For Pd3Pt2IrGe3 (Pm), the question is which biaxial strain in the (010) plane yields a mean nearest-neighbour distance of 2.5013 Å within 0.0030 Å. Calculations with r2SCAN, carried out in VASP, provide the answer. Calculations are available only at the following settings: -3, -1.5, 0, +1.5 and +3 %.

Starting at -1.5 %, the result is 2.4706 Å. The current value is too low, and the physics offers a clear guide here: stretching a crystal usually moves its atoms apart. Following this, the search turns to +1.5 %, where the value is 2.5000 Å. With the result now inside the tolerance, the search ends. It required two runs in all.